At which biaxial strain in the (001) plane does the mean nearest-neighbour distance of TiNb2VO8 (Pmmm) reach 2.0150 Å, within 0.0010 Å? I ran MACE-MPA-0 calculations in MACE to find out. The runs are limited to the following settings: -1.5, 0, +1.5 and +3 %.

The first calculation, at -1.5 %, gives 1.9891 Å. The value so far is too low. Since stretching a crystal usually moves its atoms apart, the next run goes to 0 %, which gives 2.0005 Å. Drawing a straight line through the last two results puts the target near +1.9 %. I ran the nearest setting, +1.5 %, and got 2.0090 Å. A straight line through the last two runs reaches the target at about +2.6 %. The nearest available setting is +3 %, which gives 2.0147 Å. That meets the target of 2.0150 Å within the tolerance. The search is finished.